## Screening crystals that contain arsenic by band gap

Which of 10 crystals that contain arsenic has a band gap of 1.29 eV, to within 0.06 eV? The band gap is calculated for one candidate at a time, with RPBE in the unnamed code. Earlier calculations give the mean nearest-neighbour distance of each candidate, as listed in the table below.

| candidate | structure | mean nearest-neighbour distance (Å) |
|---|---|---|
| AlAs | wurtzite | 2.50 |
| AlAs | zinc blende | 2.50 |
| LaAs | rock salt | 3.12 |
| InAs | zinc blende | 2.71 |
| LaAs | zinc blende | 2.98 |
| GaIn2Sb2As | P3m1 | 2.73 |
| BAs | zinc blende | 2.10 |
| GaAlAs2 | P3m1 | 2.50 |
| ZrCoAs | P-42m | 2.57 |
| ZrCoAs | P4/nmm | 2.61 |

Previous work on crystals that contain arsenic shows that a larger mean nearest-neighbour distance mostly comes with a smaller band gap, which gives us a sensible order in which to try the candidates.

1. The first candidate is ZrCoAs (P-42m), whose band gap comes out at 0.00 eV.
2. Too low. A smaller mean nearest-neighbour distance should help, so BAs is next, with a mean nearest-neighbour distance of 2.10 Å. It gives 1.26 eV.

That is within the tolerance, so the search ends here after two runs.